For RbBr (rock salt), we search for the share of Rb replaced by Cs that gives a volume per atom of 41.93 Å³, within 0.30 Å³, using PBEsol as implemented in VASP. We compute this quantity only at 0, 25, 50, 75 and 100 %.

A first calculation at 75 % gives 45.26 Å³. The value exceeds the target. Since one run does not reveal the direction, we calculate a second point at 50 % and obtain 43.73 Å³. A linear estimate from the last two runs puts the target near 21 %, so we run at 25 %, the closest available setting, and obtain 42.03 Å³. This run satisfies the tolerance and completes the search.